Finding a crystal with the wanted formation energy among crystals of three elements

Using PBEsol in Quantum ESPRESSO 7.5, we go through 12 crystals of three elements one at a time, looking for a formation energy of −1.275 eV/atom within 0.070 eV/atom. For each candidate we already know the mean atomic mass, shown in the table below.

| candidate | mean atomic mass (u) |
|---|---|
| AlIn2P3 (I-4m2) | 58 |
| Mg2Cu3O5 (I-4m2) | 32 |
| K2SnF6 (P-3m1) | 35 |
| CuAu2Sn (P4mm) | 144 |
| ZnHg4Te5 (R3m) | 151 |
| Zr6CN5 (C2/m) | 52 |
| AlGa3Sb4 (P3m1) | 90 |
| V3Sb2Se3 (P-62m) | 79 |
| Li8PbO6 (R-3) | 24 |
| K2NaAs (P6_3/mmc) | 44 |
| In3SbAs2 (P3m1) | 103 |
| ScTaB2 (Pmn2_1) | 62 |

Earlier results give a guide for crystals of three elements: when the mean atomic mass is higher, the formation energy is mostly higher as well.

We begin with V3Sb2Se3, which gives −0.185 eV/atom.

Above the target, so we choose Li8PbO6, whose mean atomic mass of 24 u is lower, and obtain −1.736 eV/atom.

Drawing a straight line through the two latest results, we expect the target near a mean atomic mass of 40 u. We take K2NaAs (44 u) and get −0.370 eV/atom.

Going by a straight line through the last two points, a mean atomic mass of about 31 u should hit the target. The nearest candidate left is Mg2Cu3O5 (32 u), giving −1.303 eV/atom.

So this is the crystal we wanted, and the search ends here.